We want to know at which pressure the band gap of Ga2SbAs (P-4m2) comes to 0.501 eV, give or take 0.009 eV. The calculations were done with MS2 in VASP. I should mention that the geometries were relaxed with PBEsol before these calculations were done. I should say that runs are possible at 0, 0.5, 1 and 2 GPa and at nothing in between.

I started at 0 GPa, which gave 0.318 eV. The first run was at one end of the available settings, and its result came out too low. That leaves only the settings on one side, so the next run used 0.5 GPa, which gives 0.375 eV.

The linear estimate from the two latest runs is about 1.61 GPa. At 2 GPa, the nearest setting available, the result was 0.507 eV. This result is close enough to 0.501 eV, so no further runs are needed. The search took three runs in total.